**Finding the biaxial strain in the (0001) plane that gives MgZnO2 (R3m) a chosen minimum direct gap**

The task was to set the biaxial strain in the (0001) plane so that MgZnO2 (R3m) had a minimum direct gap of 3.313 eV, within 0.005 eV. Calculations with HSE06@PBE in GPAW 26.7.0 answered it. The geometries came from an earlier relaxation with PBE. Runs were possible only at -1.6, -0.8, 0, +0.8 and +1.6 %.

At 0 %, the first run gave 3.342 eV. The value lay above the target. One run could not tell us which way to move. At +0.8 %, we got 3.312 eV. This was within the tolerance. The search stopped. By interpolation, exactly 3.313 eV corresponded to about +0.773 %.